Matching a wanted density for C (diamond) by adjusting the biaxial strain in the (001) plane

For C (diamond), which biaxial strain in the (001) plane brings the density to 3.705 g/cm³, within 0.010 g/cm³? Each trial is a PBE+D3 calculation in CP2K 2026.2. The available settings are -3, -2, -1 and 0 %. There are no runs at any other setting.

The first run is at -1 % and gives 3.579 g/cm³. Current value: too low. The physics says that stretching a crystal usually lowers its density, so the next setting is -3 %, and it yields 3.710 g/cm³.

That is close enough to 3.705 g/cm³, within the tolerance, so the search ends after two runs. Exactly 3.705 g/cm³ lies at about -2.92 %, interpolated between runs.